At which strain along [0001] under uniaxial stress does the minimum direct gap of ScInCdO4 (R3m) reach 3.222 eV, within 0.009 eV? I answer this question with calculations using PBE0 in the unnamed plane-wave code. The crystal structures used here had previously been relaxed with PBE. Calculations are available only at the following settings: -1.5, 0, +1.5 and +3 %.

The first run, at 0 %, gives 3.281 eV. The result exceeds the target. To learn which way to proceed, I ran a second calculation at -1.5 %, with the result 3.341 eV. A straight line through the last two runs reaches the target at about +1.5 %. The nearest available setting is +1.5 %, and there I obtain 3.219 eV. This meets the target of 3.222 eV within the tolerance, which concludes the search.